Identifying, among crystals that contain phosphorus, a crystal with a given density

To find which of 9 crystals that contain phosphorus reaches a density of 4.990 g/cm³ to within 0.070 g/cm³, candidates were calculated in turn using PBEsol as implemented in VASP 6.6.1.

For all candidates, the mean atomic mass is known beforehand, as shown below.

```
candidate,mean atomic mass (u)
AlGaIn3As4P (Cm),77.2
Al4Sb3P (P-4m2),63.0
AlIn3Sb2P2 (Pmm2),84.6
Sc4Sb3P (Pm-3m),72.0
Al2InBSb2P2 (Pmm2),60.6
In4SbAsP2 (P1),89.7
Na6AsPSe4S4 (P1),43.0
TaNbSbAs2P (Cm),96.1
Al2Ga3P5 (Imm2),41.8
```

In earlier results for crystals that contain phosphorus, the mean atomic mass and the density mostly rise together, and this relation guided which candidate came next. For In4SbAsP2, the first crystal calculated, the density is 5.266 g/cm³. This is too high, so a crystal with a lower mean atomic mass is taken next: AlIn3Sb2P2, with a mean atomic mass of 84.6 u. It gives 4.957 g/cm³. Its result meets the target of 4.990 g/cm³ within the tolerance, which identifies it as the crystal sought.